### Searching films that contain sulfur for a chosen electron affinity

Task: pick out, from 10 films that contain sulfur, one with an electron affinity of 4.92 eV (within 0.07 eV). The electron affinity comes from HSE06@PBE runs in GPAW, one crystal per run. Structural relaxation was done first, with PBEsol, not with the method used for the values here. Below is the band gap for each candidate. These values come from earlier calculations.

```
candidate        crystal structure                     film  band gap (eV)
HfSO(001)                    P2_13                   11.3 Å          3.313
ZrSnS4(110)                      –    8 Å, S at the surface          1.857
InAgS2(110)                  I-42d                    4.1 Å          3.020
LiInS2(11-20)                    –    8 Å, S at the surface          3.486
Na3PTeS3(001)                    –  14 Å, Te at the surface          2.567
ZnS(11-20)                wurtzite                    7.6 Å          3.937
Zr3Si3S4O8(001)                  –    8 Å, S at the surface          2.419
Mg3TeSeS(11-20)               P3m1                    4.2 Å          3.774
GeSnSeS(110)                Pmc2_1                   14.6 Å          1.300
NaHS(100)                        –  11 Å, Na at the surface          4.101
```

For films that contain sulfur, earlier results link band gap and electron affinity. Where the band gap is larger, the electron affinity is mostly smaller. That steers the search.

We begin with Mg3TeSeS(11-20). It gives 2.91 eV. Too low. The next candidate should have a smaller band gap. We take ZrSnS4(110) (1.857 eV), which gives 4.91 eV. So this crystal is the one sought. We stop here.